The goal is a crystal with a band gap of 3.32 eV, within 0.10 eV, from a pool of 10 crystals of space group P4/mmm. Calculations with r2SCAN0, run in VASP 6.6.1, check the candidates one by one. The atomic positions and cell shapes were taken from PBE relaxations done beforehand.

For each candidate, the table below gives its mean atomic mass, which is known beforehand.

| candidate | mean atomic mass (u) |
|---|---|
| ScAlN2 | 25.0 |
| Ba2ZrHfO6 | 64.0 |
| Cs2LiLaCl6 | 62.4 |
| YSc2InN4 | 43.7 |
| Sr2SeS | 71.6 |
| Ba2ZrSnO6 | 58.1 |
| AlTlH4 | 39.2 |
| YSc2GaN4 | 38.1 |
| YSc2AlN4 | 32.7 |
| Ce3TiO8 | 49.7 |

A pattern from earlier results for crystals of space group P4/mmm helps here: those whose mean atomic mass is higher mostly have a band gap that is larger.

Calculated first, AlTlH4 yields a band gap of 1.58 eV.

The value falls short, which calls for a higher mean atomic mass. Next comes Ba2ZrSnO6, with 58.1 u, and it yields 5.87 eV.

If the last two results are joined by a straight line, the target falls at a mean atomic mass of roughly 46.9 u. Of the remaining crystals, Ce3TiO8 (49.7 u) is nearest, and it yields 3.50 eV.

A straight-line estimate from the last two runs calls for a mean atomic mass of around 49.1 u. Next comes YSc2InN4, the nearest remaining candidate at 43.7 u, which gives 2.40 eV.

Across four runs, the results and the guiding rule narrowed the likely mean atomic mass of the wanted crystal to between 43.7 u and 49.7 u. Yet the list of untried candidates holds none in that range. The search therefore closes with Ce3TiO8 as the closest result, at 3.50 eV.